The aim was a mean nearest-neighbour distance of 2.9471 Å for KSnI2Br (Amm2), to within 0.0050 Å, by adjusting the pressure. The calculations used r2SCAN in VASP. No settings other than 0, 1.5, 3 and 6 GPa can be used for the runs.

At 0 GPa, the calculation gives 3.0450 Å. At this point the result is too high. It is known that pressure usually brings the atoms closer together, so the search moves to 1.5 GPa. This gives 3.0378 Å. Since the previous step helped but did not suffice, 3 GPa was tried next and gave 2.9957 Å. Linearly, the target would be reached at about 4.7 GPa. The nearest setting available is 6 GPa, and it yields 2.9465 Å. This meets the target within the tolerance. The search is complete after four runs.

The table that follows lists each of the runs described above, in the order in which they were carried out.

\begin{tabular}{lr}
\hline
pressure (GPa) & mean nearest-neighbour distance (Å) \\
\hline
0 & 3.0450 \\
1.5 & 3.0378 \\
3 & 2.9957 \\
6 & 2.9465 \\
\hline
\end{tabular}